Which of 12 crystals of three elements has a band gap of 3.4 eV, within 0.2 eV? This is found by calculations with PBE0@PBE in GPAW, one candidate at a time. A separate method, PBE, was used earlier to relax the structures.

Known values of mean atomic mass are given for all candidates in the following table.

```
candidate         mean atomic mass (u)
ZnCdSe2 (P-4m2)                  83.93
GeSnO4 (P-42_1m)                 42.56
Cs2BrCl (R-3m)                   95.29
ZrHfO4 (P-4m2)                   55.62
Pb6SeS5 (C2/m)                  123.54
SiGe3O8 (C2)                     31.16
Cd4HgTe5 (Imm2)                 128.82
SrSnO3 (P4/mbm)                  50.87
LuHO2 (Pmn2_1)                   51.99
MgZn7S8 (P3m1)                   46.15
CaBi2O4 (spinel)                 74.58
CaPbTe2 (P4/mmm)                125.62
```

Earlier results for crystals of three elements show that those with a higher mean atomic mass mostly have a smaller band gap. This is used to guide the choice.

The first choice is ZnCdSe2, with a result of 2.2 eV.

Too low a value is found. Next comes ZrHfO4, whose mean atomic mass is lower, at 55.62 u. The result is 7.0 eV.

The target is placed at a mean atomic mass of about 76.85 u by a straight line. The nearest candidate left is CaBi2O4, with 74.58 u. It gives 3.4 eV.

This crystal is accordingly the one looked for, and no further crystals are examined.